## Finding the biaxial strain in the (0001) plane at which WMoS4 (P-3m1) reaches the wanted volume per atom

At what biaxial strain in the (0001) plane does the volume per atom of WMoS4 (P-3m1) come to 17.63 Å³, within 0.02 Å³? The runs below, done with PBE+D3(BJ) in GPAW 26.7.0, answer this. I should say that runs are possible at 0, +0.5, +1 and +1.5 % and at nothing in between.

I started at +0.5 %, which gave 17.48 Å³.
Up to now the value is too low. It is known that stretching a crystal usually gives it more volume. Following that, the search moves on to +1.5 %, where the result is 17.77 Å³.
A straight line through the last two runs reaches the target at about +1.02 %. The nearest setting available is +1 %, which gave 17.62 Å³.
With 17.62 Å³ at +1 %, the target is met. In all, this took three runs.